### Screening of crystals of space group C2 that contain oxygen for a given minimum direct gap

Task: find which of 12 crystals of space group C2 that contain oxygen has a minimum direct gap of 4.443 eV, within 0.100 eV. The minimum direct gap is calculated for one candidate at a time with r2SCAN in VASP. Prior to these calculations, all structures had been relaxed with PBEsol.

The known mean atomic mass of each candidate is listed below.

| candidate | mean atomic mass (u) |
|---|---|
| HfSi2O6 | 37 |
| TiSi2O6 | 22 |
| Pb3P2O8 | 62 |
| HfTi2O6 | 41 |
| ScHf2AlO7 | 49 |
| KLiTa2O6 | 50 |
| ZrSi2O6 | 27 |
| WGe3O8 | 44 |
| SiO2 | 20 |
| ZrTi2O6 | 31 |
| ZrSiGe2O8 | 33 |
| BaTi2O5 | 39 |

Among crystals of space group C2 that contain oxygen, a higher mean atomic mass has mostly gone with a smaller minimum direct gap in earlier results, and the search uses this to choose the next candidate.

The first candidate is WGe3O8. Its minimum direct gap comes out as 1.524 eV. The result is too low. SiO2, with a lower mean atomic mass (20 u), follows and gives 6.464 eV. The last two results, joined by a straight line, point to a mean atomic mass of roughly 30 u. Next: ZrTi2O6 (31 u), result 4.375 eV. The search ends here with this crystal. Total: three runs.